The question here is at which biaxial strain in the plane normal to [001] the minimum direct gap of CaF2 (fluorite) reaches 7.41 eV, to within 0.01 eV. We answer it with PBE calculations in the unnamed code. The available settings are -4.89, -0.29, 0 and +4.95 %. Any answer therefore has to be one of these values.

To start, we try 0 %, which gives 7.39 eV. The value is below the target. With only one point we cannot yet say in which direction to move, so we try -4.89 % next and get 7.48 eV. A linear estimate from the last two runs puts the target at roughly -1.09 %. The nearest setting available is -0.29 %, and the run there yields 7.41 eV. The value is within the tolerance, which completes the search after three runs.